The question here is which of the 10 films that contain nitrogen comes to a surface energy of 0.50 J/m², to within 0.07 J/m². Calculations are done one candidate at a time, with AM05 in SIESTA 5.4.2.

Previous calculations supply the mean nearest-neighbour distance of each candidate, shown in the table that follows.

```
candidate      crystal structure    film  mean nearest-neighbour distance (Å)
AlN(11-20)              wurtzite   7.8 Å                               1.8489
TiHgN2(11-20)               P3m1   5.1 Å                               1.9055
Hf3C2N(001)               I4/mmm   6.9 Å                               2.2318
YSc2N3(110)               I4/mmm   9.3 Å                               2.2089
Na3N(11-20)               P6/mmm   6.6 Å                               2.3563
Cd2NF(11-20)                R-3m   5.2 Å                               2.2620
SrZnNF(100)               P4/nmm   5.5 Å                               2.1652
ZrNF(110)           half-Heusler   7.3 Å                               2.0871
Ba2N(10-11)                 R-3m  13.4 Å                               2.6124
InN(110)             zinc blende  12.5 Å                               2.1468
```

Earlier results for films that contain nitrogen show that those with a larger mean nearest-neighbour distance mostly have a lower surface energy, and this guided the choice of candidates.

Starting with YSc2N3(110), the calculated surface energy is 1.09 J/m².

Too high. Moving to a larger mean nearest-neighbour distance, the search takes Na3N(11-20), at 2.3563 Å, which returns 0.46 J/m².

This crystal is therefore the one sought, and the search ends here.